The aim is to identify the shear strain between [001] and [110] for which the mean nearest-neighbour distance of CdTe (zinc blende) equals 2.805 Å to within 0.001 Å. This is addressed by calculations with VASP 6.6.1 at the PBEsol level. Runs can be carried out at 0, +1.5, +3 and +4.5 % and at no other settings.

The search is started at +4.5 %, which yields 2.801 Å. A value that was too low was obtained at the extreme setting used first, so that only one side of the range was left to be searched. The calculation with +3 % gave 2.805 Å. This result meets the target within the tolerance. The search was accordingly concluded, two runs having been made in all.